Among 13 crystals that contain indium, a crystal with a mean nearest-neighbour distance of 2.4352 Å within 0.0200 Å is sought. The candidates are calculated one after another with PET-OMat-S in UPET.

The mean atomic mass is already known for each candidate and is listed in the following table.

```
candidate,structure,mean atomic mass (u)
Al2In2Sb3As,Cmm2,90
Ga4In3Sb7,R3m,105
Ga2In5N7,R3m,58
Ga2In4Sb5P,P3m1,103
Cs2InCuBr6,I4/mmm,92
InMo6Se8,R-3,88
Y2Sc3InN6,Cm,43
LaIn2Ni,Cmmm,107
AlInSi,half-Heusler,57
Al3GaInP5,Imm2,42
In6Sb5P,Pmm2,111
Al2In2Sb3As,Fmm2,90
In5AsP3N,P1,76
```

The choice of candidates was guided by earlier results for crystals that contain indium, according to which those with a higher mean atomic mass mostly show a larger mean nearest-neighbour distance. The first candidate is Ga4In3Sb7, for which a mean nearest-neighbour distance of 2.7379 Å is obtained. This result is too high, so a crystal with a lower mean atomic mass is taken next: In5AsP3N, with a mean atomic mass of 76 u. It gives 2.4380 Å. This crystal meets the target within the tolerance and is thus the one being looked for.